Searching crystals of three elements for a wanted band gap

The goal is to find, among 8 crystals of three elements, one with a band gap of 3.299 eV to within 0.100 eV. We compute the band gap candidate by candidate, using r2SCAN in Quantum ESPRESSO. For the structures, we used ones already relaxed with PBE, a separate method from the one used here. The table gives the mean atomic mass for all the candidates, known beforehand.

| candidate | structure | mean atomic mass (u) |
|---|---|---|
| ScAlO3 | R32 | 24 |
| BaCuP | P6_3/mmc | 77 |
| NbAlO4 | I4_1/a | 31 |
| YSc5N6 | C2/m | 33 |
| TaVO5 | I4mm | 45 |
| Ni2PCl | P-4m2 | 46 |
| Mn2CoPd | P4/mmm | 69 |
| HfTiH2 | Pm | 57 |

We can lean on earlier results here. For crystals of three elements, a higher mean atomic mass mostly comes with a smaller band gap.

The first candidate is TaVO5, and it gives 0.434 eV.

This undershoots. The search turns to NbAlO4, whose mean atomic mass is lower at 31 u. The result is 3.361 eV.

Finally, NbAlO4 comes out at 3.361 eV, close enough to 3.299 eV, and we stop after two runs.